# NbIr2BiS8 (Pmn2_1): search over biaxial strain in the (001) plane for a target volume per atom

I want to find the biaxial strain in the (001) plane at which the volume per atom of NbIr2BiS8 (Pmn2_1) reaches 20.28 Å³, within 0.05 Å³, using PET-MAD-S 1.6+D3(BJ) calculations in UPET. I can only run the calculations at -2, -1, 0, +1 and +2 %.

First setting tried: +2 %. Result: 20.97 Å³. So far the result is too high. I know that stretching a crystal usually gives it more volume, so the next setting to try was 0 %. It gave 20.49 Å³. A straight line through the last two runs reaches the target at about -0.9 %. The nearest setting available is -1 %, which gives 20.27 Å³. That matches 20.28 Å³ within tolerance. Done.